### Pressure as a control on the change in volume per atom of ZrHfO4 (Pc)

For ZrHfO4 (Pc), the question is which pressure yields a change in volume per atom of -6.5 % within 0.5 %. Calculations with PBE, carried out in CP2K 2026.2, provide the answer. It should be kept in mind that the calculations were restricted to 4, 8, 12 and 16 GPa.

A first calculation at 12 GPa gives a value of -7.4 %. That falls short of the target. To learn which way the value moves, a second run is made at 4 GPa, yielding -2.3 %. The target lies between the results at 4 GPa and 12 GPa, so the next run is at 8 GPa, between the two. It gives -5.0 %. The search ends without a suitable setting. The target, -6.5 %, falls between the results for 8 GPa and 12 GPa, two adjacent settings, and neither lies within the tolerance. The nearer result is that of 12 GPa, at -7.4 %. Interpolating linearly between them suggests the target would be reached near 10.5 GPa.